Target: an elastic constant C44 of 117 GPa, within 3 GPa, among 10 crystals that contain aluminium. Each candidate is calculated in turn using PBEsol in VASP 6.6.1.

Earlier calculations supply the formation energy for the candidates, tabulated here.

```
candidate   structure  formation energy (eV/atom)
AlIr        CsCl type                      -0.944
AlBP2           P-4m2                      -0.246
Al3AsP2         P-4m2                      -0.522
Al2GaSb2As      I-4m2                      -0.192
TiAl4Cu        I4/mmm                      -0.007
Al2CuPt        P4/mmm                      -0.617
Al3NiCu          P3m1                      -0.436
AlGaCdTe4         I-4                      -0.360
AlNiPt           I4mm                      -0.647
AlFe3B          Pm-3m                      -0.170
```

Earlier results for crystals that contain aluminium show that those with a higher formation energy mostly have a lower elastic constant C44, which guides the choice. First comes Al2GaSb2As. Its elastic constant C44 is 41 GPa. Too low, so the search moves to a lower formation energy and takes AlIr, with -0.944 eV/atom. The result is 139 GPa. That is too high. The next candidate has a higher formation energy: AlNiPt (-0.647 eV/atom), which gives 117 GPa. This crystal is the one sought, and the search ends.